Search over pressure for CdO (rock salt). Goal: density 8.314 g/cm³ ± 0.030 g/cm³. Each run uses PBE in SIESTA. Runs are available only at 0, 3, 6 and 12 GPa.

The first run, at 0 GPa, gives 7.979 g/cm³. Current result: too low. Because pressure raises the density, the search moves to 3 GPa. Result: 8.142 g/cm³. By a linear estimate the target lies at about 6.2 GPa. The next run is at the nearest available setting, 6 GPa: 8.294 g/cm³. The target was 8.314 g/cm³. This result is within tolerance, and the search stops here.